# Target volume per atom for Cs2PtC2 (P-3m1): search over biaxial strain in the (10-10) plane

We search for the biaxial strain in the (10-10) plane that brings the volume per atom of Cs2PtC2 (P-3m1) to 29.128 Å³, allowing 0.030 Å³, using r2SCAN in VASP. The available runs cover -2.25, -1.5, -0.75 and 0 % and no other settings.

We start at 0 % and obtain 29.361 Å³. The current result is too high, and stretching a crystal usually gives it more volume. The search accordingly continues with -1.5 % and obtains 28.928 Å³. A linear estimate from the last two runs puts the target near -0.81 %. We run at -0.75 %, the closest available setting, and obtain 29.128 Å³. That meets the target of 29.128 Å³ within the tolerance. The search ends after three runs.